**Screening crystals that contain magnesium for a target phonon-limited resistivity at 300 K**

We are given 10 crystals that contain magnesium and wish to find one whose phonon-limited resistivity at 300 K lies within 1 μΩ cm of 6 μΩ cm. The phonon-limited resistivity at 300 K is computed for a single candidate at a time, with r2SCAN in the unnamed code.

For each candidate the Fermi velocity has been calculated before, and the values are listed in the table.

| candidate | mean Fermi velocity (×10⁵ m/s) |
|---|---|
| YMg3 (Fm-3m) | 6.82 |
| MgZnSn (half-Heusler) | 9.02 |
| Mg2Cd (antifluorite) | 9.81 |
| Mg2Zn (antifluorite) | 9.58 |
| LaMg3 (Fm-3m) | 6.14 |
| MgScZn2 (Heusler) | 7.67 |
| MgScAg2 (Heusler) | 5.62 |
| MgTaPt2 (P4/mmm) | 6.68 |
| Mg2InN (R-3m) | 5.77 |
| MgNiSb (half-Heusler) | 6.88 |

Among crystals that contain magnesium, a higher Fermi velocity has mostly gone with a lower phonon-limited resistivity at 300 K in earlier results, and this guides which candidate to try.

The first candidate is MgZnSn, whose phonon-limited resistivity at 300 K comes out at 15 μΩ cm. Since the value is too high, we choose Mg2Cd, with a higher Fermi velocity of 9.81 ×10⁵ m/s, and obtain 7 μΩ cm. So this is the crystal we were seeking, and no further candidates need be examined.